Calculations with r2SCAN, run in VASP, were used to find the share of In replaced by Ga that brings the lattice parameter a of AlIn2Sb2As (F222) to 3.146 Å, allowing a deviation of 0.002 Å. For this question the available runs cover 0, 25, 50, 75 and 100 % only.

The search begins at 50 %, where the result is 3.139 Å.

Since the result is too low and one run cannot indicate the direction, 100 % is tried next, with the result 3.099 Å.

The last step went the wrong way, so the next run is at 25 %, on the other side, and gives 3.145 Å.

This result lies within the tolerance, and the search ends.